Among 13 crystals that contain antimony, one with a density within 0.100 g/cm³ of 5.743 g/cm³ is sought. Calculations are performed with PBEsol in VASP for a single candidate at a time. Known values of the mean atomic mass are listed for each candidate in the table below.

```json
[
  {"candidate": "CoSb2", "structure": "Pnnm", "mean atomic mass (u)": 100.82},
  {"candidate": "ZnSiSbP", "structure": "Pmm2", "mean atomic mass (u)": 61.55},
  {"candidate": "Al3GaSb2AsP", "structure": "Pm", "mean atomic mass (u)": 62.51},
  {"candidate": "SbSe2", "structure": "C2/c", "mean atomic mass (u)": 93.23},
  {"candidate": "Fe2SbBr", "structure": "R-3m", "mean atomic mass (u)": 78.34},
  {"candidate": "Ge2Sb2Te5", "structure": "P1", "mean atomic mass (u)": 114.09},
  {"candidate": "CuSiSbS", "structure": "R3m", "mean atomic mass (u)": 61.36},
  {"candidate": "Ga3InSb3P", "structure": "Cm", "mean atomic mass (u)": 90.03},
  {"candidate": "Y2SbP", "structure": "P4/mmm", "mean atomic mass (u)": 82.64},
  {"candidate": "SbI", "structure": "NiAs type", "mean atomic mass (u)": 124.33},
  {"candidate": "Ga4In2Sb5N", "structure": "P3m1", "mean atomic mass (u)": 94.28},
  {"candidate": "Al3In3SbAs2P3", "structure": "Cm", "mean atomic mass (u)": 65.83},
  {"candidate": "In6Sb5As", "structure": "Cm", "mean atomic mass (u)": 114.39}
]
```

Since earlier results for crystals that contain antimony show a higher density mostly where the mean atomic mass is higher, the candidates are chosen with this in view.

Ga3InSb3P is calculated first. Its density is 5.393 g/cm³.

This is too low, so a crystal with a higher mean atomic mass is taken next. The choice is Ga4In2Sb5N, with a mean atomic mass of 94.28 u, and it gives 5.675 g/cm³.

It is thus the crystal that was sought, and the search ends here.